This page records a search among 11 crystals that contain platinum for a volume per atom of 17.86 Å³, with a tolerance of 0.30 Å³. Each candidate is calculated in turn with r2SCAN in VASP. The table below gives the mean atomic mass of each candidate, which is already known.

\begin{tabular}{lrr}
\hline
candidate & structure & mean atomic mass (u) \\
\hline
MnPtGe & P4\_2/mmc & 108 \\
Pt2SeS & P4\_2 & 125 \\
La3GaIn2Pt3 & Amm2 & 145 \\
Cd7Pt3 & Im-3m & 137 \\
AlCuPt & half-Heusler & 95 \\
NiPdPt2Si4 & Pm & 83 \\
Cu2Pt & P2\_1/m & 107 \\
Pd2Pt6Si7Ge & Pm & 103 \\
Ti2PdPtSi2 & Pmn2\_1 & 76 \\
Ta3Nb3GaPt & R-3 & 136 \\
Co2NiPt5Si8 & Cm & 86 \\
\hline
\end{tabular}

In earlier work on crystals that contain platinum, the volume per atom has generally been larger where the mean atomic mass is higher, so we pick candidates with that in mind. Starting with Ti2PdPtSi2, the result is 14.74 Å³. Since the value is too low, a crystal with a higher mean atomic mass comes next. That is AlCuPt, at 95 u, and it yields 15.50 Å³. Too low, then, so we look for a higher mean atomic mass and pick MnPtGe (108 u). The result is 17.82 Å³. This is the crystal we were looking for, so the search ends here.